# Screening crystals that contain lead for a target minimum optical phonon frequency

The aim is to find which of 12 crystals that contain lead has a minimum optical phonon frequency of 16.28 cm⁻¹, to within 1.00 cm⁻¹. The minimum optical phonon frequency is calculated for one candidate at a time with PET-OMat-S in UPET 0.3.1.

Previously calculated values of the bulk modulus are as follows for each candidate.

```json
[
  {"candidate": "SiPb11", "structure": "P1", "bulk modulus (GPa)": 37},
  {"candidate": "Co3Pb2", "structure": "R-3m", "bulk modulus (GPa)": 67},
  {"candidate": "Li2La2Si2Pb", "structure": "Cmc2_1", "bulk modulus (GPa)": 54},
  {"candidate": "GePb3C2", "structure": "Pm", "bulk modulus (GPa)": 57},
  {"candidate": "Pb7Se3S4", "structure": "R3m", "bulk modulus (GPa)": 48},
  {"candidate": "WMoPb2O8", "structure": "I-4", "bulk modulus (GPa)": 66},
  {"candidate": "Rb2SrPbBr6", "structure": "P2_1/c", "bulk modulus (GPa)": 16},
  {"candidate": "Cr2PbAs2H2O10", "structure": "C2/m", "bulk modulus (GPa)": 83},
  {"candidate": "La5Pb3Br", "structure": "P6_3/mcm", "bulk modulus (GPa)": 47},
  {"candidate": "CaPbH4", "structure": "Pmn2_1", "bulk modulus (GPa)": 36},
  {"candidate": "Pb4TeSe2S", "structure": "R3m", "bulk modulus (GPa)": 43},
  {"candidate": "NbPbO3", "structure": "cubic perovskite", "bulk modulus (GPa)": 176}
]
```

For crystals that contain lead, previous results suggest that the minimum optical phonon frequency is mostly higher when the bulk modulus is higher, and the candidates are chosen with this in mind.

The first calculation, for Cr2PbAs2H2O10, gives a minimum optical phonon frequency of 50.85 cm⁻¹. This is too high, so a crystal with a lower bulk modulus is tried next: Rb2SrPbBr6, whose bulk modulus is 16 GPa. It gives 15.95 cm⁻¹. With this result the crystal sought has been found, and the search ends.